### Adjustment of pressure to a target minimum direct gap in Cs2LiYCl6 (Fm-3m)

The target is a minimum direct gap of 6.293 eV for Cs2LiYCl6 (Fm-3m), with a tolerance of 0.008 eV. The pressure is varied between runs, each calculated with HSE06+D3(BJ) in the unnamed code. All calculations use structures relaxed beforehand with PBE. At settings other than 0, 1.5, 3 and 6 GPa, no runs could be done.

At 0 GPa, the first calculation yields 6.376 eV. The value from the first run is too high, and that run used the extreme setting. Accordingly, the search continues on the one remaining side with 3 GPa, which gives 6.294 eV. Since this value satisfies the tolerance, the search terminates after two runs.